A density of 3.7 g/cm³, within 0.2 g/cm³, was sought among 12 crystals of space group C2 that contain oxygen by calculating one candidate at a time with MACE-MPA-0+D3(BJ) in MACE 0.3.16. Known values of mean atomic mass for the candidates are given in the table.

```
candidate	mean atomic mass (u)
LaLuTa2O8	67
NaCuH2O2	20
Cs2BiSbO4	83
GeC3O8	20
Na2BiSbO4	55
Al3AsP2O12	23
SiGeO4	27
Zr3Hf3Ge2O16	50
Ga3AsP2O12	30
K2BiSbO4	59
Y2TaNbO8	48
NbIBrO	79
```

Among crystals of space group C2 that contain oxygen, a higher mean atomic mass has been found in earlier results to go mostly with a higher density, and the choice of candidates was guided accordingly.

1. The search was begun with SiGeO4, for which 2.9 g/cm³ was obtained.
2. Too low a result led to the choice of a crystal with a higher mean atomic mass, namely Ga3AsP2O12 (30 u), which yielded 3.7 g/cm³.

This crystal is thus the one that was looked for, and no further candidates were calculated.